The candidates are 9 crystals of space group P6_3/mmc, and the target is a maximum atomic spin moment of 2.779 μB, within 0.100 μB. Calculations with PBE in GPAW treat them one at a time.

Earlier calculations give the density of states near the Fermi level of each candidate, listed in the table below.

| candidate | DOS within 0.2 eV of the Fermi level (states/eV per atom) |
|---|---|
| TiHI | 0.99 |
| Ni | 1.79 |
| Ti2Ag | 1.31 |
| LaCrO3 | 0.62 |
| MnGaPt | 0.62 |
| Mn2Sn | 0.62 |
| MnSi | 0.78 |
| FeNiGe | 1.01 |
| Co3W | 0.71 |

Among crystals of space group P6_3/mmc, a higher density of states near the Fermi level mostly goes with a smaller maximum atomic spin moment, according to earlier results. The search uses this trend to pick the next candidate.

The search opens with Co3W, at 0.347 μB. The next candidate, LaCrO3, has a lower density of states near the Fermi level of 0.62 states/eV per atom, chosen because the last result was too low. Its result is 2.752 μB. The search therefore ends here, with this crystal as the one sought.